The task is to find the thickness of a film with (11-20) faces at which CoAg (WC type) has a surface energy of 0.749 J/m², to within 0.010 J/m². The answer is sought through MACE-MPA-0 calculations in MACE. The settings open to calculation are restricted to 5.4, 6.8, 8.1 and 9.5 Å.

The first calculation, at 9.5 Å, yields 0.697 J/m². The search began at the end of the range. That first value was too low. So the remaining settings all lie on one side. Next comes 8.1 Å, which gives 0.745 J/m². This falls within the tolerance of the target, so the search ends.